The question was at which strain along [001] under uniaxial stress the volume per atom of TiO2 (Pbcn) reaches 10.04 Å³, within 0.01 Å³. We answered it with Buckingham calculations in LAMMPS 22 Jul 2025. The possible settings were -0.8, 0, +0.8 and +1.6 %, and runs were restricted to these.

At 0 %, the first calculation gave 10.00 Å³. Because stretching a crystal usually gives it more volume and the last result was too low, the next setting followed directly: +1.6 %. Its run gave 10.07 Å³. A straight line through the last two runs reached the target at about +0.91 %. The nearest available setting was +0.8 %, which gave 10.04 Å³. It lay within the tolerance, and the search stopped there.